**Worked example: which of the crystals of three elements has the wanted effective electron mass**

There are 8 candidates, all of them crystals of three elements. We want one with an effective electron mass of 0.45 mₑ, accurate to 0.02 mₑ. The calculations use mBJ, run in VASP. The crystal structures were relaxed beforehand with r2SCAN.

The table lists the minimum direct gap of each candidate. These values come from earlier calculations.

| candidate | structure | minimum direct gap (eV) |
|---|---|---|
| Ag2CO3 | P6_3/mmc | 2.7 |
| Hf3Ge3N8 | Pm | 2.4 |
| GaIn4Sb5 | I-4 | 0.4 |
| Y3Al4N7 | C2/m | 2.6 |
| YIn2N3 | C2/c | 2.0 |
| Si5Ge3Sn2 | Cm | 0.8 |
| HfGeO4 | Cmmm | 3.5 |
| MgWO4 | P2/c | 4.3 |

For crystals of three elements, earlier results link the minimum direct gap to the effective electron mass. A larger minimum direct gap mostly comes with a larger effective electron mass. The search follows this trend.

A first calculation for Si5Ge3Sn2 yields an effective electron mass of 0.26 mₑ. Too low. Next comes YIn2N3, with a larger minimum direct gap of 2.0 eV. It yields 0.20 mₑ. The rule of thumb fails for YIn2N3. Its result lies further from the target. The minimum direct gap is only a rough guide, and we continue. We are below the target. We therefore move to a larger minimum direct gap. The candidate Hf3Ge3N8 has 2.4 eV and gives 0.36 mₑ. The linear estimate gives a minimum direct gap of 2.6 eV. The best match left is Y3Al4N7, at 2.6 eV. The calculation gives 0.45 mₑ. That is close enough to 0.45 mₑ. This crystal is our answer.